Screening crystals of four elements for a given bulk modulus

This section looks for a bulk modulus of 242.80 GPa, within 8.00 GPa, among 9 crystals of four elements. We compute the bulk modulus of each candidate separately, with PBEsol in VASP 6.6.1. The mean nearest-neighbour distance of each candidate is known from earlier calculations. The values are listed below.

```
candidate   structure  mean nearest-neighbour distance (Å)
K2TaBiO6        Fm-3m                               2.1723
AlGaCu2O4        R-3m                               1.8751
Na2NbBiO6          R3                               2.0777
SrMgTi2O6       Fm-3m                               2.0851
BaSn2PbO6        Amm2                               2.1700
NaLi2LaSb2      P-3m1                               2.9066
TiSi2SnO8        Pmmm                               1.8482
Hf2NbCN2         I4mm                               2.2171
Rb2KAu3Sb2       R-3m                               3.0473
```

In earlier results for crystals of four elements, the mean nearest-neighbour distance and the bulk modulus mostly move in opposite directions. A larger mean nearest-neighbour distance thus points to a lower bulk modulus. This guides the choice.

1. NaLi2LaSb2 is calculated first. It gives 41.29 GPa.
2. The value falls short of the target. A smaller mean nearest-neighbour distance is called for. AlGaCu2O4 has 1.8751 Å and gives 174.17 GPa.
3. Since the result is too low, TiSi2SnO8 comes next. Its mean nearest-neighbour distance of 1.8482 Å is smaller. The calculation gives 239.50 GPa.

This is the crystal that was sought.